Effective electron mass across sheets that contain sulfur and the search for a target value

The question here is which of 15 sheets that contain sulfur has an effective electron mass of 0.51 mₑ, within 0.04 mₑ. The effective electron mass is calculated with PBE in CP2K 2026.2, one candidate at a time. Here is the minimum direct gap of each candidate, as known from earlier calculations:

```
candidate,minimum direct gap (eV)
ScGe2SbS5,0.92
InBi2SbS6,1.34
ZrHf2TiS8,0.72
In4Se3S,1.49
Sn3Se5S,1.17
Zr2Se3S,1.01
Zr2SeS3,0.89
Sn2SeS,1.24
PtSnSe3S,1.15
GaGe2SbS5,0.83
Bi4Sb2S9,0.90
InGe2SbS5,0.91
Ge2SeS,1.39
Ga4Se3S,1.95
ReMoS4,0.63
```

Earlier results for sheets that contain sulfur show that those with a larger minimum direct gap mostly have a smaller effective electron mass, so I used that to guide the choice.

I started with ReMoS4, which gave 1.22 mₑ. Since the result is above the target, I moved to a larger minimum direct gap and took ScGe2SbS5 (0.92 eV), which gave 2.48 mₑ. With ScGe2SbS5, the result went the wrong way, which shows that the minimum direct gap doesn't decide everything. I continued the search. Since the result is above the target, I moved to a larger minimum direct gap and took Ga4Se3S (1.95 eV), which gave 0.18 mₑ. Since the result is below the target, I moved to a smaller minimum direct gap and took Ge2SeS (1.39 eV), which gave 0.24 mₑ. The result lies below the target. The next candidate was Sn2SeS, with a smaller minimum direct gap of 1.24 eV, and it gave 0.17 mₑ. The result for Sn2SeS did not follow the rule of thumb and moved away from the target. The minimum direct gap is clearly not the only thing that matters, so I kept going. Since the result is below the target, I moved to a smaller minimum direct gap and took PtSnSe3S (1.15 eV), which gave 0.51 mₑ. That matches the target of 0.51 mₑ within the tolerance, so this is the crystal I was looking for. It took six runs to find it.